### Finding the strain along the line at right angles to a shortest lattice vector under uniaxial stress that gives Sb2TeSe2 (single layer) the wanted electron affinity

For Sb2TeSe2 (single layer), the electron affinity should come to 4.65 eV, within 0.01 eV, and the task is to find the strain along the line at right angles to a shortest lattice vector under uniaxial stress that does this. Calculations are made with HSE06@PBE in GPAW 26.7.0. The structures used here come from earlier relaxations with r2SCAN. For reference, the settings that can be run are 0, +0.75, +1.5 and +2.25 %. Values in between cannot be computed directly.

Starting at +0.75 %, the calculation gives 4.54 eV. The result lies below the target, and the direction is not yet known. A run at 0 % gives 4.50 eV. The straight line through the two latest points crosses the target at roughly +2.81 %. At +2.25 %, the nearest setting, the value is 4.65 eV. That is close enough to the target of 4.65 eV, and the search stops after three runs.